Using rigid-ion Morse in LAMMPS 22 Jul 2025, we looked for the biaxial strain in the (001) plane at which the volume per atom of Si3SnO8 (Immm) comes to 8.877 Å³, allowing a deviation of 0.020 Å³. The available runs are restricted to -3, -2, -1 and 0 %, and intermediate settings were not computed.

The first run, at 0 %, gives 9.250 Å³. So far the result is too high. Because stretching a crystal usually gives it more volume, the search continued with -2 % and obtained 8.995 Å³.

From a straight line through the two latest points, the target should lie at about -2.9 %. The closest setting, -3 %, gives 8.870 Å³. This lies within the tolerance around the target of 8.877 Å³, so the search ends after three runs.